# A search among films that contain iron for a chosen surface energy

Among 11 films that contain iron, I looked for one with a surface energy of 2.30 J/m², within 0.06 J/m², calculating the surface energy with PBEsol in VASP for one candidate at a time.

The following table gives the mean nearest-neighbour distance of the candidates, taken from earlier calculations.

| candidate | crystal structure | film | mean nearest-neighbour distance (Å) |
|---|---|---|---|
| FeGe2(101) | I4/mcm | 3.7 Å | 2.391 |
| MnFe2Co(110) | P4mm | 7.9 Å | 2.371 |
| FeCoNi2B2(110) | Fmm2 | 3.6 Å | 1.941 |
| AlFe(110) | CsCl type | 8.0 Å | 2.474 |
| FeCu(110) | P4/mmm | 7.0 Å | 2.420 |
| MnGaFeBi(100) | Pmn2_1 | 6.2 Å | 2.532 |
| MnFeNiPd(110) | P4mm | 7.6 Å | 2.450 |
| Fe2Ni(110) | I4/mmm | 3.5 Å | 2.382 |
| Fe3Ni2Pt(100) | C2/m | 3.8 Å | 2.381 |
| FeCoB(010) | Ima2 | 7.5 Å | 2.020 |
| FeCo4(100) | C2/m | 10.7 Å | 2.402 |

Earlier results for films that contain iron show that those with a larger mean nearest-neighbour distance mostly have a lower surface energy. I used this to guide the choice of candidates.

The first candidate was Fe2Ni(110), for which the surface energy came out as 2.69 J/m². The result being too high, the next candidate was AlFe(110), which has a larger mean nearest-neighbour distance (2.474 Å). It gave 2.26 J/m². This is the crystal I was looking for, so the search ends here.